We search for the pressure that brings the Fermi velocity of CdO (CsCl type) to 1.607 ×10⁵ m/s. The tolerance is 0.006 ×10⁵ m/s. All runs use PBEsol in VASP 6.6.1. Calculations can be done for 0, 3, 6 and 12 GPa and for no other setting.

The search begins with a run at 0 GPa, which gives 1.541 ×10⁵ m/s.

The first run sat at the edge of the available settings. Its value came out too low. All remaining candidates lie on one side, and 3 GPa is next. It yields 1.574 ×10⁵ m/s.

A straight line through the two latest points suggests 6.0 GPa. Running at 6 GPa, as close as the settings allow, gives 1.604 ×10⁵ m/s.

This is within the tolerance of the target, 1.607 ×10⁵ m/s. The search ends here, after three runs.

All runs described above are listed here in order.

| pressure (GPa) | mean Fermi velocity (×10⁵ m/s) |
|---|---|
| 0 | 1.541 |
| 3 | 1.574 |
| 6 | 1.604 |